I want to know at which share of Ga replaced by Al the density of Hf2Ga (I4/mcm) comes to 11.6 g/cm³, within 0.1 g/cm³. To find out, I run PBE calculations in VASP 6.6.1. For this question, I am limited to 0, 25, 50, 75 and 100 %.

A run at 50 % comes first, and it yields 11.2 g/cm³. That is too low, and a single run does not tell me which way to go, so I make a second run at 75 %. It gives 10.8 g/cm³. From the last two runs, a straight line suggests about 25 %. I take 25 %, the nearest available setting, which gives 11.5 g/cm³. That is close enough to the target of 11.6 g/cm³, and I stop after three runs.